# Screening of crystals that contain antimony for a specified transverse speed of sound

To find which of 11 crystals that contain antimony reaches a transverse speed of sound of 2.08 km/s to within 0.04 km/s, candidates were calculated in turn using PET-OMat-S as implemented in UPET. The following table lists the candidates with their previously known mean atomic masses.

```
candidate       structure  mean atomic mass (u)
TiMn2Co4Sb         P4/mmm                  64.4
AlGaSbAs               Pm                  73.3
Al2In3Sb4As           R3m                  96.0
Al3Ga2InSb6          P3m1                  88.8
VRuSb        half-Heusler                  91.3
FeHgSb2             P-3m1                 125.0
ZnSnSbP              Pmm2                  84.2
MgAuSb       half-Heusler                 114.3
Ga5Sb2P3              R3m                  68.5
In4BSb5               R3m                 107.9
BaMg2PbSb            Pmm2                 103.0
```

Earlier results for crystals that contain antimony show that those with a higher mean atomic mass mostly have a lower transverse speed of sound, and this trend guided the choice.

The initial candidate, TiMn2Co4Sb, has a calculated transverse speed of sound of 3.18 km/s.

As the value is above the target, BaMg2PbSb is chosen next for its higher mean atomic mass of 103.0 u, and it gives 1.68 km/s.

According to a linear estimate, the target corresponds to a mean atomic mass of about 92.7 u. The candidate closest to this among those left is VRuSb (91.3 u), with a result of 2.15 km/s.

From the last two results, a linear estimate points to a mean atomic mass of about 93.0 u. Among the crystals not yet calculated, Al2In3Sb4As lies nearest, at 96.0 u, and gives 2.09 km/s.

Its result meets the target of 2.08 km/s within the tolerance, which identifies it as the crystal sought.